Adjusting biaxial strain in the (001) plane to reach a target band gap for AlGa5As6 (Cm)

This section determines the biaxial strain in the (001) plane for which the band gap of AlGa5As6 (Cm) is 1.177 eV within 0.010 eV. All runs use HSE06@PBE in GPAW. The calculations used crystal structures relaxed with r2SCAN. Runs are available at -1, -0.5, 0, +0.5 and +1 % and at no intermediate or further settings.

At 0 %, the first calculation gives 1.328 eV.
The first value exceeds the target. To find which way to go, +1 % is tried next, which gives 1.174 eV.
The target is reached at +1 %, where the value is 1.174 eV.